Finding a target density among crystals of space group P-4m2 that contain oxygen

Among 10 crystals of space group P-4m2 that contain oxygen, we want one whose density is 2.332 g/cm³, within 0.100 g/cm³. The density is calculated for each candidate in turn, with rigid-ion Morse in LAMMPS 22 Jul 2025. The mean atomic mass of each candidate is already known and is listed below.

<table>
<tr><th>candidate</th><th>mean atomic mass (u)</th></tr>
<tr><td>Si3GeO8</td><td>23.7</td></tr>
<tr><td>MgZnO2</td><td>30.4</td></tr>
<tr><td>Al2O3</td><td>20.4</td></tr>
<tr><td>MgZn3O4</td><td>35.6</td></tr>
<tr><td>CaZn5O6</td><td>38.6</td></tr>
<tr><td>ZrTiSi2O8</td><td>26.9</td></tr>
<tr><td>GeSn3O8</td><td>46.4</td></tr>
<tr><td>Zr2SiGeO8</td><td>34.3</td></tr>
<tr><td>TiSi2SnO8</td><td>29.2</td></tr>
<tr><td>SiSn3O8</td><td>42.7</td></tr>
</table>

The choice is guided by earlier results for crystals of space group P-4m2 that contain oxygen, where a higher mean atomic mass usually came with a higher density. First up is ZrTiSi2O8, with a density of 2.023 g/cm³. The result is below target, so a higher mean atomic mass is called for. TiSi2SnO8 has 29.2 u and comes out at 2.285 g/cm³. The search is done, since this crystal is the match. Total: two runs.